Determination of the pressure at which LiTaO3 (R-3c) attains a specified lattice parameter a

Which pressure gives LiTaO3 (R-3c) a lattice parameter a of 5.04 Å, to a tolerance of 0.01 Å? Runs with PET-MAD-S 1.6 in UPET 0.3.1 settle the question. Results can be obtained at 0, 4, 8, 12 and 16 GPa and at no other setting.

The first calculation, at 4 GPa, yields 5.14 Å. The last value was too high, and pressure usually shortens the lattice parameters. Accordingly, 8 GPa is tried next and yields 5.10 Å. Further along in the same direction, at 12 GPa, the result is 5.07 Å. A linear estimate from the last two results places the target near 16.0 GPa. The closest setting that can be used is 16 GPa, which yields 5.04 Å. That result lies within the tolerance, and the search is complete.